The biaxial strain in the (001) plane that brings the density of Zr2HfGeO8 (I-4) to 6.911 g/cm³ ± 0.008 g/cm³ is sought, using MACE-MPA-0 in MACE 0.3.16. Runs are possible only at -1, -0.5, 0, +0.5 and +1 %.

The first run, at -1 %, gives 6.977 g/cm³.

The current value is too high, and stretching a crystal usually lowers its density. The search therefore moves to 0 %. The result there is 6.892 g/cm³.

Next is -0.5 %, between -1 % and 0 %, which bracket the target. It gives 6.934 g/cm³.

Look at -0.5 % and 0 %. No other setting lies between them. The target of 6.911 g/cm³ falls between their results. But both results miss the tolerance. So the search ends with 0 % as the closest, at 6.892 g/cm³. Drawing a straight line between the two results gives about -0.23 %.